**Which of the crystals that contain gallium meets a target formation energy?**

From a pool of 12 crystals that contain gallium, one candidate at a time is calculated with PET-MAD-S 1.6+D3(BJ) in UPET 0.3.1, with the goal of finding a formation energy of −0.232 eV/atom to within 0.040 eV/atom. The candidates and their known values of the mean atomic mass are given in the following table.

```
candidate	mean atomic mass (u)
GaInSb2 (P3m1)	107
Ga3SbAsP (Cm)	73
Al2Ga8Sb6AsP3 (P1)	76
Y2Sc3Ga2N7 (Imm2)	39
YGaN2 (P3m1)	47
GaBN2 (P-6m2)	27
Ga4SbAs2P (Cm)	73
AlGa2P3 (I-4m2)	43
ScAl2Ga3As6 (P3m1)	63
Ga2HgS4 (Aem2)	67
Ga2In2SbAs2P (C2)	84
Ga8P5N3 (I-4m2)	47
```

For crystals that contain gallium, earlier data suggest that the formation energy is mostly higher where the mean atomic mass is higher, which is used to direct the search.

For the first candidate, Ga3SbAsP, the calculated formation energy is −0.359 eV/atom. With the value too low, a higher mean atomic mass is sought, and Ga2In2SbAs2P (84 u) is selected. It returns −0.337 eV/atom. Since the result lies below the target, the next candidate should have a higher mean atomic mass. The choice is GaInSb2 (107 u), giving −0.175 eV/atom. On the basis of the results obtained and the rule guiding the search, the sought crystal is expected to have a mean atomic mass between 84 u and 107 u. None of the remaining untested candidates falls within this interval, and the search therefore ends without a match after three runs. The closest result was obtained for GaInSb2, at −0.175 eV/atom.